Exercise: find the biaxial strain in the (0001) plane for which the density of Ge2As2Te5 (P-3m1) equals 6.14 g/cm³ to within 0.01 g/cm³. We use rev-vdW-DF2, as implemented in VASP 6.6.1. Runs are possible only at the settings -1.6, -0.8, 0, +0.8 and +1.6 %.

Step 1: run at 0 %. The value is 6.23 g/cm³. The value so far is too high. We know that stretching a crystal usually lowers its density. This tells us which side to search. The next setting is +0.8 %, and it gives 6.19 g/cm³. We draw a straight line through the last two results. It meets the target near +1.80 %. We run at +1.6 %, the closest setting, and get 6.14 g/cm³. The value matches the target within the tolerance. The search is complete after three runs.